## Searching point defects in crystals that contain molybdenum for a target change in volume per atom

We seek, among 14 point defects in crystals that contain molybdenum, a crystal whose change in volume per atom equals −1.38 % to within 0.06 %, calculating the change in volume per atom of each candidate in turn with CP2K using optB88-vdW.

As a starting point, the distance to the site's neighbours of every candidate is available from earlier calculations, and these values are given in the following table.

\begin{tabular}{lrrr}
\hline
candidate & crystal structure & defect & mean distance to neighbours (Å) \\
\hline
WMoSe3S & P3m1 & Br-doped, cell of 36 atoms & 2.68 \\
Nb2AlMo2C3 & P6\_3/mmc & 25\% W & 2.10 \\
NbMoTeSe3 & P3m1 & As-doped, cell of 24 atoms & 2.58 \\
Mo4Se5S3 & Cm & 10\% P & 2.42 \\
NbMoS4 & P-6m2 & Re-doped, +3\% biaxial strain in the (0001) plane, cell of 24 atoms & 2.43 \\
Nb2WMoS8 & Pmm2 & Ta-doped, cell of 24 atoms & 2.46 \\
Mg2MoN2Cl & P-6m2 & W-doped, cell of 24 atoms & 2.20 \\
W3MoTe4Se4 & Pm & 12.5\% Br & 2.63 \\
Mo2SeS3 & P3m1 & P-doped, cell of 24 atoms & 2.43 \\
W3MoTe2Se6 & Pmm2 & Sb-doped, cell of 24 atoms & 2.79 \\
ReWMo2S8 & Imm2 & 6.25\% N & 2.03 \\
WMoSe4 & P-6m2 & 6.25\% Sb & 2.79 \\
MoS2 & P6\_3/mmc & 6.25\% Cl & 2.55 \\
Mo & bcc & 12.5\% W & 2.75 \\
\hline
\end{tabular}

Among point defects in crystals that contain molybdenum, earlier results indicate that a larger distance to the site's neighbours mostly goes together with a larger change in volume per atom, which served as a guide in selecting the next candidate.

Mo with 12.5% W is taken as the first candidate and yields 0.06 %. The value lies above the target, which points to a candidate whose distance to the site's neighbours is smaller. For Mo4Se5S3 with 10% P, with 2.42 Å, the result is −1.36 %. The crystal thus satisfies the requirement, and the search concluded after two runs.